There are 16 crystals that contain molybdenum to choose from. The target is a formation energy of -1.007 eV/atom, with a tolerance of 0.030 eV/atom. The candidates are calculated one after another with PBE+D3(BJ) in VASP. The next table shows one value per candidate. It is the mean nearest-neighbour distance, taken from earlier calculations.

| candidate | mean nearest-neighbour distance (Å) |
|---|---|
| Mo2TeS3 (P-3m1) | 2.4583 |
| MoAsI (Pnma) | 2.6204 |
| ReMoSe4 (P-6m2) | 2.5269 |
| Hf2MoSnS8 (P3m1) | 2.5145 |
| WMoSe4 (C2/m) | 2.5310 |
| WMoTeSe3 (P2/m) | 2.5606 |
| W3MoTe2Se6 (Pmm2) | 2.5655 |
| MoTeSe (P-3m1) | 2.5968 |
| MoSeS (Imm2) | 2.4389 |
| WMo3Te7S (Pm) | 2.6745 |
| TiMo3Se4S4 (Pm) | 2.4416 |
| Mo3SnS8 (P-6m2) | 2.4468 |
| WMo3S8 (P6_3/mmc) | 2.3993 |
| Nb3MoSe3S5 (Pm) | 2.4750 |
| ReMo3Se3S5 (Pm) | 2.4239 |
| WMoTe2S2 (P3m1) | 2.5190 |

Among crystals that contain molybdenum, a larger mean nearest-neighbour distance mostly goes with a higher formation energy. This is known from earlier results. It helps us choose the next candidate.

The first candidate is Mo3SnS8. Its formation energy comes out as -0.728 eV/atom.

This result is too high. So the next candidate should have a smaller mean nearest-neighbour distance. I chose WMo3S8, with a mean nearest-neighbour distance of 2.3993 Å. It gives -0.994 eV/atom.

The result lies within the tolerance. This crystal is the answer, found after two runs.